The question is at which strain along [100] under uniaxial stress the band gap of AlGaIn2N4 (Cm) comes to 0.75 eV to within 0.01 eV. It is answered by calculations with PBE in VASP. The protocol allows calculations at 0, +0.75, +1.5 and +2.25 % and at no intermediate or further settings.

The first run is made at +1.5 % and gives 0.68 eV. Below target, direction unknown. Second run at +0.75 %: 0.71 eV. Drawing a straight line through the two latest results puts the target near -0.25 %, so the next run is at 0 %. It gives 0.75 eV. With this result inside the tolerance, the search is concluded.